This search aimed to find the biaxial strain in the (001) plane that brings the mean nearest-neighbour distance of CuO (P4_2/mmc) to 1.9632 Å, within 0.0010 Å. All runs used PBE in GPAW 26.7.0. Only the settings -1.5, 0, +1.5 and +3 % were available for the runs.

We started at +3 %, which gave 1.9816 Å. Because stretching a crystal usually moves its atoms apart and the last result was too high, the next setting followed directly: 0 %. Its run gave 1.9657 Å. The change was in the right direction and not large enough, so the next run went further, to -1.5 %, giving 1.9589 Å. Results for -1.5 % and 0 %, two neighbouring settings, enclosed the target of 1.9632 Å. Both lay outside the tolerance, so the search stopped without a match. Of the two, 0 % was closer with 1.9657 Å, and a linear estimate put the target at about -0.6 %.

For reference, all runs are given below in the order in which they were performed.

```
strain (%),mean nearest-neighbour distance (Å)
3,1.9816
0,1.9657
-1.5,1.9589
```